Finding the pressure that brings AlBN2 (P-62m) to a chosen lattice parameter c

To find where the lattice parameter c of AlBN2 (P-62m) comes to 5.939 Å, within 0.020 Å, we vary the pressure and calculate each setting with rev-vdW-DF2 in VASP. We can compute the crystal only at 0, 1, 2 and 4 GPa.

The search opens at 0 GPa with a result of 6.431 Å.
So far the result is too high, and physics points the way: pressure usually shortens the lattice parameters. The search therefore tries 2 GPa and obtains 6.134 Å.
Fitting a straight line to the last two runs, we expect the target at about 3.3 GPa. The run at 4 GPa, the nearest setting, returns 5.932 Å.
This one is within the tolerance, and the search finishes.